We have 14 crystals of three elements and want one with a maximum zone-centre phonon frequency without LO shift of 324.23 cm⁻¹, give or take 20.00 cm⁻¹. Each candidate gets its own vdW-DF3-opt2 calculation in Quantum ESPRESSO 7.5.

Earlier work has calculated the mean nearest-neighbour distance for all candidates. The table lists them.

```
candidate     structure  mean nearest-neighbour distance (Å)
MgAl2Se4           R-3m                                 2.41
SrRu2O6           P-31m                                 2.00
Sc3InO            Pm-3m                                 2.39
SiPb2O4          I4/mmm                                 2.04
GeSb2Te4            R3m                                 2.98
Sc3AlO            Pm-3m                                 2.36
InNiSb     half-Heusler                                 2.70
AlGeTe3           P-31m                                 2.61
Ca2Ti2O5         P4/mmm                                 2.09
PdPtSi     half-Heusler                                 2.47
TiAlPt2          P4/mmm                                 2.68
Sr2SiO4          I4/mmm                                 2.03
PtIrSi     half-Heusler                                 2.45
GaInS3         P6_3/mmc                                 2.46
```

Earlier data on crystals of three elements suggest that the mean nearest-neighbour distance and the maximum zone-centre phonon frequency without LO shift move apart: a larger mean nearest-neighbour distance mostly comes with a lower maximum zone-centre phonon frequency without LO shift. The choice of candidates follows this.

1. First up is InNiSb, yielding 153.01 cm⁻¹.
2. Since the value lies below the target, we choose MgAl2Se4 for its smaller mean nearest-neighbour distance, 2.41 Å. Its result is 461.74 cm⁻¹.
3. Since the value lies above the target, we choose AlGeTe3 for its larger mean nearest-neighbour distance, 2.61 Å. Its result is 283.46 cm⁻¹.
4. On a straight line, the target sits at a mean nearest-neighbour distance around 2.56 Å. We pick PdPtSi, whose mean nearest-neighbour distance of 2.47 Å comes closest, and obtain 319.92 cm⁻¹.

With that, the search finds its crystal and ends.